Searching films that contain scandium for a wanted density of states near the Fermi level

The task is to find, among 15 films that contain scandium, a crystal with a density of states near the Fermi level of 1.0 states/eV per atom give or take 0.1 states/eV per atom. We work through the candidates one by one, using PBE in Quantum ESPRESSO. For each candidate, the mean nearest-neighbour distance is already known from earlier calculations. The values are collected in the following table.

| candidate | crystal structure | film | mean nearest-neighbour distance (Å) |
|---|---|---|---|
| ScAlAs2(11-20) | R-3m | 5.7 Å | 2.61 |
| Sc2Al(11-20) | P6_3/mmc | 4.9 Å | 2.92 |
| LiSc2Ga2(100) | P4/mbm | 10.3 Å | 2.72 |
| ScMnAu4(010) | C2/m | 3.6 Å | 2.66 |
| ScHf3(0001) | P6_3/mmc | 5.0 Å | 2.92 |
| Sc4In2AsN5(10-10) | – | 11 Å, As at the surface | 2.24 |
| Sc4In2SbN5(10-10) | – | 11 Å, Sb at the surface | 2.24 |
| ScP(110) | rock salt | 11.3 Å | 2.60 |
| La3ScIn2(10-10) | P-3m1 | 14.4 Å | 3.26 |
| ScV2BrN2(11-20) | P-6m2 | 6.2 Å | 2.05 |
| ScBeBC2(110) | – | 9 Å, Be at the surface | 1.69 |
| Sc2BC2(110) | – | 9 Å, Sc at the surface | 1.77 |
| Sc2Pb(10-10) | P6_3/mmc | 4.4 Å | 3.03 |
| Sc2Te2Se(11-20) | P-6m2 | 6.5 Å | 2.72 |
| ScNbB2(100) | Pmn2_1 | 4.7 Å | 2.05 |

We can use what earlier results tell us about films that contain scandium. In these, the ones with a larger mean nearest-neighbour distance mostly also have a higher density of states near the Fermi level, and this steers the search.

Our first calculation is for Sc2Pb(10-10), with a result of 1.5 states/eV per atom.

We are too high, which points to a crystal with a smaller mean nearest-neighbour distance. With 2.61 Å, ScAlAs2(11-20) fits, and it gives 0.5 states/eV per atom.

Too low. The next candidate should have a larger mean nearest-neighbour distance, so we pick ScHf3(0001), with 2.92 Å, and get 1.8 states/eV per atom.

That is too high, so next we take a crystal with a smaller mean nearest-neighbour distance: ScMnAu4(010), whose mean nearest-neighbour distance is 2.66 Å. It gives 0.5 states/eV per atom.

That is too low, so next we take a crystal with a larger mean nearest-neighbour distance: LiSc2Ga2(100), whose mean nearest-neighbour distance is 2.72 Å. It gives 1.0 states/eV per atom.

This crystal matches the target of 1.0 states/eV per atom, so the search ends after five runs.